Problem: find a crystal among 11 crystals of space group P-4 with a bulk modulus of 70 GPa, within 1 GPa. Method: calculate the bulk modulus with PET-MAD-S 1.6 in UPET 0.3.1, candidate by candidate.

The volume per atom of the candidates, from earlier calculations, is as follows.

| candidate | volume per atom (Å³) |
|---|---|
| MgGeSbAs | 27.9 |
| Ta3VO10 | 13.3 |
| AlCuSeS | 19.9 |
| ZnCu2SnSe2S2 | 21.5 |
| Pd8PI | 16.4 |
| TlCuSeS | 23.8 |
| ZnSnSbAs | 28.2 |
| InCuSeS | 22.8 |
| Na3LiGa4S8 | 22.3 |
| GaCuSeS | 20.2 |
| Ge3SnSe8 | 28.9 |

The choice is guided by earlier results for crystals of space group P-4, in which a larger volume per atom mostly comes with a lower bulk modulus. First, Pd8PI is calculated. The result is 120 GPa. The value exceeds the target, which points to a crystal with a larger volume per atom. MgGeSbAs has 27.9 Å³, and its calculation gives 48 GPa. From a straight line through the two latest results, we expect the target near a volume per atom of 24.4 Å³. The nearest remaining candidate is TlCuSeS, with 23.8 Å³, which gives 62 GPa. A linear estimate based on the last two results points to a volume per atom of about 21.5 Å³. We take ZnCu2SnSe2S2, whose volume per atom of 21.5 Å³ is closest among those left, and get 65 GPa. Since the value is too low, we choose GaCuSeS, whose volume per atom is smaller, at 20.2 Å³. Its result is 70 GPa. No further crystals need to be checked, since this one is within the tolerance of the target.